For NiPtSi2 (Pmn2_1), the biaxial strain in the (010) plane is adjusted until the density of states near the Fermi level comes to 0.345 states/eV per atom, within 0.007 states/eV per atom. The density of states near the Fermi level is calculated with LDA in SIESTA. The crystal structures were relaxed with PBEsol before these calculations. Runs are available only at 0, +1.5, +3 and +4.5 %.

At 0 %, the first run gives 0.280 states/eV per atom. The starting setting was the most extreme one available. Its value fell short of the target. Settings on the far side do not exist, so the search moved the other way. With +1.5 %, the value is 0.302 states/eV per atom.

From a straight line through the last two runs, the target lies at about +4.4 %. At +4.5 %, the nearest setting, the result is 0.413 states/eV per atom. A straight line through the last two results meets the target near +2.7 %. The run at +3 % gives 0.345 states/eV per atom. The target of 0.345 states/eV per atom is reached within the tolerance. The search ends here after four runs.